Minimum direct gap of YSc2N3 (I4/mmm) as a function of biaxial strain in the (001) plane

Calculations with LAK in VASP are used to find the biaxial strain in the (001) plane that brings the minimum direct gap of YSc2N3 (I4/mmm) to 0.932 eV within 0.004 eV. Calculations are available only at the following settings: 0, +0.8, +1.6 and +2.4 %.

The search begins at +2.4 %, which gives 0.989 eV.

The first run used the setting at one end of the available range, and its result was too high. Only settings on one side therefore remain, and the next run uses +0.8 %. It gives 0.934 eV.

This satisfies the tolerance, and the search is concluded.